We search 10 crystals of space group P6_3/mmc for a maximum zone-centre phonon frequency without LO shift of 691.4 cm⁻¹, within 10.0 cm⁻¹, calculating one candidate at a time with PET-MAD-S 1.6+D3(BJ) in UPET 0.3.1.

The table below lists the mean nearest-neighbour distance of each candidate from earlier calculations.

| candidate | mean nearest-neighbour distance (Å) |
|---|---|
| GaSe | 2.448 |
| GaInSe3 | 2.588 |
| NaHgSb | 3.005 |
| GaAgO2 | 2.014 |
| InTe | 2.816 |
| InS | 2.521 |
| CsHgSb | 3.215 |
| ScN | 2.130 |
| GaInTe3 | 2.830 |
| InSe | 2.642 |

Among crystals of space group P6_3/mmc, a larger mean nearest-neighbour distance has mostly gone with a lower maximum zone-centre phonon frequency without LO shift in earlier results, and the search uses this as a guide.

1. Starting with GaInSe3, the result is 270.9 cm⁻¹.
2. The result falls short of the target. The next candidate therefore has a smaller mean nearest-neighbour distance: GaAgO2 (2.014 Å), which gives 687.5 cm⁻¹.

This crystal meets the target of 691.4 cm⁻¹ within the tolerance, and the search stops.